# Finding the pressure that gives AuSbPBr (P3m1) its target mean nearest-neighbour distance

The question for AuSbPBr (P3m1) is at which pressure its mean nearest-neighbour distance reaches 2.480 Å, within 0.001 Å. We are answering it with PBE+D3(BJ) calculations in VASP. For now, the set of settings we can run is limited to 0, 0.5, 1 and 2 GPa.

We started at 0 GPa and got 2.499 Å. Our current value is too high, and pressure usually brings the atoms closer together. That tells us which side to search, so the next setting was 1 GPa, giving 2.488 Å. Following a straight line through the last two runs, the target should be near 1.73 GPa. At 2 GPa, the nearest setting available, we get 2.479 Å. With that inside the tolerance, we can stop. The search used three runs altogether.